For 11 crystals that contain cadmium, the volume per atom is computed one by one with LDA using the unnamed plane-wave code, until a value of 11.60 Å³ within 0.70 Å³ is found.

The mean atomic mass of each candidate is already known and is listed below.

\begin{tabular}{lr}
\hline
candidate & mean atomic mass (u) \\
\hline
Cd6As3P (R-3m) & 93.02 \\
Mg2Zn3CdSe6 (P31m) & 69.25 \\
Na2MgCd (P6\_3/mmc) & 45.67 \\
MnCdO2 (P3m1) & 49.84 \\
Zn3BeCd4Te8 (Pm) & 104.72 \\
Zn2Cd2TeSe3 (R3m) & 90.01 \\
ZnCd3Te2Se2 (Cmm2) & 101.97 \\
Sr3CdIrO6 (R-3c) & 60.32 \\
Be5CdO6 (Cm) & 21.12 \\
CdTiO3 (R-3) & 41.65 \\
Cd6TeSe3S2 (P3m1) & 91.92 \\
\hline
\end{tabular}

In earlier results for crystals that contain cadmium, the mean atomic mass and the volume per atom mostly rise together: a higher mean atomic mass is accompanied by a larger volume per atom. The choice of candidates follows this trend.

1. Starting with Na2MgCd, the result is 25.76 Å³.
2. Since the result is too high, a lower mean atomic mass is required. The candidate Be5CdO6 (21.12 u) gives 8.07 Å³.
3. The value falls short of the target. Next, CdTiO3 is chosen for its higher mean atomic mass (41.65 u), and 11.32 Å³ is obtained.

This crystal is accordingly taken as the one that was looked for, and no further crystals are examined.